The aim is to find the strain along [1-100] under uniaxial stress at which the volume per atom of AlInO3 (R32) reaches 10.459 Å³, within 0.004 Å³. Calculations with LDA in SIESTA are used to answer this. Calculations are available only at 0, +0.75, +1.5 and +2.25 %, so the question can be answered only for these settings.

At 0 %, the initial calculation yields 10.378 Å³.

It is known that stretching a crystal usually gives it more volume. With the current value too low, the search therefore continues at +1.5 %, where the result is 10.433 Å³.

According to a linear estimate from the last two runs, the target lies at about +2.21 %. A run at the nearest available setting, +2.25 %, gives 10.461 Å³.

In total three runs were needed, as this result falls within the tolerance.